Which share of P replaced by Sb gives BP (zinc blende) a maximum zone-centre vibration frequency of 785 cm⁻¹, to within 4 cm⁻¹? PET-OMAD-S runs in UPET settle this. The accessible settings are limited to 0, 25, 50, 75 and 100 %.

Starting at 75 %, the result is 662 cm⁻¹. The result falls short of the target. A second run, at 25 %, shows the direction and gives 782 cm⁻¹. The target 785 cm⁻¹ is met within the tolerance, and the search ends.